### Search among crystals of space group Fm-3m for a given volume per atom

This memo covers a search through 10 crystals of space group Fm-3m for a volume per atom of 11.69 Å³, with a tolerance of 0.50 Å³. I run AM05 calculations in VASP on one candidate at a time.

For each candidate I already have the mean atomic mass:

```
candidate  mean atomic mass (u)
FeSi3                        35
FeNi3                        58
Ba2MgWO6                     58
ScPb2BiO6                    76
TiMo3                        84
NbW3                        161
CaAsO3                       33
Ca6SnBiN2                    60
Cs2SnCl6                     66
AlInFe6C2                    50
```

Among crystals of space group Fm-3m, a higher mean atomic mass has mostly gone with a larger volume per atom in earlier results, so I chose the next candidate on that basis.

1. For TiMo3, the first candidate, I get 15.15 Å³.
2. That is too high, so the next candidate should have a lower mean atomic mass. I chose Cs2SnCl6, whose mean atomic mass is 66 u. It gives 33.90 Å³.
3. This is against the rule of thumb: Cs2SnCl6 lies further from the target than before. Other factors besides mean atomic mass play a part, so I keep searching. Since the result is above the target, I picked a crystal with a lower mean atomic mass: CaAsO3, at 33 u. It gives 11.68 Å³.

That is within tolerance of the target, so this is the crystal the search was for.